Among 13 crystals that contain tin, which one has a maximum atomic spin moment of 3.12 μB, within 0.20 μB? Calculations with PBEsol in CP2K check one candidate at a time.

Each candidate has a known volume per atom from earlier calculations. See the table.

| candidate | structure | volume per atom (Å³) |
|---|---|---|
| MnAl2ReSn2 | P-4m2 | 18.5 |
| Fe3W3Sn2 | P-6m2 | 15.9 |
| CoAu3Sn4 | P2/m | 21.5 |
| MnCu2SnSe4 | Pmm2 | 23.7 |
| Li2CoSnS4 | I-42m | 20.6 |
| HfVSn2O8 | Immm | 11.9 |
| CoSn | CsCl type | 15.9 |
| CoAg2SnS4 | I-42m | 22.0 |
| Co2AuSn | P4/mmm | 14.4 |
| Li2MnSnS4 | Pc | 21.9 |
| CdCuSn2O6 | R3 | 12.4 |
| HfCdCuSnO6 | R3 | 12.2 |
| MnCu2SnSe4 | I-42m | 23.6 |

We choose by volume per atom. For crystals that contain tin, a larger volume per atom has mostly gone with a larger maximum atomic spin moment. First candidate: CdCuSn2O6. Result: 0.63 μB. Too low. Next is MnAl2ReSn2, whose volume per atom is larger (18.5 Å³). The result is 3.08 μB. So this is the crystal we wanted. It meets 3.12 μB.